### Matching a wanted longitudinal speed of sound among crystals of space group Amm2

Which of 12 crystals of space group Amm2 has a longitudinal speed of sound of 4.622 km/s, within 0.100 km/s? We calculate the longitudinal speed of sound for one candidate at a time, with PET-OMAD-S in UPET.

The table lists the volume per atom of each candidate as obtained in earlier calculations.

```
candidate     volume per atom (Å³)
TiNbCu4                       13.2
Cd4Te3Se                      32.7
WMoSi2Ge2                     14.1
TaNbV4N6                       9.1
ZrHf3CN3                      11.7
Zr2GaSb                       20.5
NbWSi2Ge2                     14.6
Cu3AgPt2                      13.5
AlIn2BSb2As2                  25.4
Ca2GaIn                       27.1
Ca2InSb                       29.2
Mg3ZnTeSe2S                   25.8
```

Among crystals of space group Amm2, a larger volume per atom has mostly gone with a lower longitudinal speed of sound in earlier results, and the choice follows this.

We start with Ca2GaIn. Its longitudinal speed of sound comes out as 3.985 km/s.

The value falls short, so we choose a smaller volume per atom. AlIn2BSb2As2, with 25.4 Å³, gives 4.192 km/s.

Linear estimate from the last two results: volume per atom about 21.9 Å³. Nearest remaining: Zr2GaSb, with 20.5 Å³, giving 4.665 km/s.

That matches the target of 4.622 km/s, so this crystal is the one sought. The search ends after three runs.